### Tuning the volume per atom of Pd (fcc) by share of Pd replaced by Ir

I need the share of Pd replaced by Ir at which Pd (fcc) has a volume per atom of 15.30 Å³, with a tolerance of 0.04 Å³. To find it I ran PBE calculations in VASP 6.6.1 at several settings. I can run the calculation at 0, 25, 50, 75 and 100 % and at no other setting.

At 100 % the result is 14.51 Å³.

I began at one end of the available settings. The value was too low, so the only settings left to try were on one side, and I continued with 75 %. It gave 14.67 Å³.

That step went the right way but not far enough, so I moved on to 50 %. It gives 14.79 Å³.

Since the change went the right way but fell short, the next setting is 25 %, further along. Result: 14.99 Å³.

The direction was right, but the step was too short. The next run is at 0 %, with 15.29 Å³.

The result is within tolerance of the target, so no further runs are needed. Total: five runs.